Reaching a set Debye temperature in TiC (rock salt) by adjusting the pressure

This section searches for the pressure at which TiC (rock salt) has a Debye temperature of 948.1 K, within 2.0 K. The runs use PBEsol in VASP. Results are available for 0, 3, 6 and 12 GPa, and nowhere in between.

The search opens with a run at 0 GPa, which gives 938.2 K.

Starting from an end of the range produced a value that was too low, so all remaining candidates lie on one side. Next in line is 3 GPa, with a result of 949.5 K. Since this lies within the tolerance of the target, no further runs are needed.